Goal: a lattice parameter a of 3.890 Å for CoNi2Pd3Si3 (I-4m2), within 0.004 Å, by adjusting the pressure. Calculations: PBEsol, Quantum ESPRESSO 7.5. Runs are possible at 0, 3, 6 and 12 GPa and at no other settings.

I started at 6 GPa, which gives 3.870 Å.

The result so far is too low. Since pressure usually shortens the lattice parameters, I moved to 3 GPa, which gives 3.889 Å.

This lies within the tolerance, which ends the search after two runs.